This search targets a mean nearest-neighbour distance of 2.263 Å (within 0.001 Å) for Hf3N2 (R-3m), varying the strain along [0001] under uniaxial stress. All runs use MACE-MPA-0 in MACE 0.3.16. Runs can be performed at -2, -1, 0, +1 and +2 %, but not at any intermediate setting.

The first calculation, at 0 %, yields 2.267 Å. The result so far is too high. Since stretching a crystal usually moves its atoms apart, we move to −2 %, which gives 2.260 Å.

Drawing a straight line through the latest two points puts the target near −1.1 %. At −1 %, the closest setting, the result is 2.263 Å. The result falls within the tolerance, and no further runs are needed.